**Finding the strain along [0001] under uniaxial stress that gives AlIn4P5 (R3m) a chosen mean nearest-neighbour distance**

At what strain along [0001] under uniaxial stress does the mean nearest-neighbour distance of AlIn4P5 (R3m) reach 2.4766 Å, to within 0.0009 Å? We answer this with calculations using PBEsol in VASP. We can carry out runs at -2, -1, 0, +1 and +2 % and at no other settings.

The first run, at 0 %, gives 2.4860 Å. So far the value is too high. Physics gives a clear hint here: stretching a crystal usually moves its atoms apart. Following that hint, we move to -1 % and obtain 2.4821 Å. A linear estimate from the last two runs puts the target near -2.4 %. The nearest setting we can use is -2 %, and it gives 2.4766 Å. The search is finished, since this value is close enough to 2.4766 Å. It took three runs.

The table below lists all runs described above, in the order in which they were carried out.

```
strain (%)	mean nearest-neighbour distance (Å)
0	2.4860
-1	2.4821
-2	2.4766
```